### Notes on biaxial strain in the (100) plane and the target band gap of Si2GeO6 (C222)

Question: at which biaxial strain in the (100) plane does the band gap of Si2GeO6 (C222) reach 4.69 eV, within 0.02 eV? Calculations with PBEsol in GPAW are used to find out. Calculations are limited to -1, 0, +1 and +2 %.

The first setting tried is 0 %, which gives 4.62 eV.

Since the value is too low and the trend is unknown, a test run follows at −1 %: 4.68 eV. Result accepted: −1 % gives 4.68 eV, close enough to 4.69 eV, after two runs.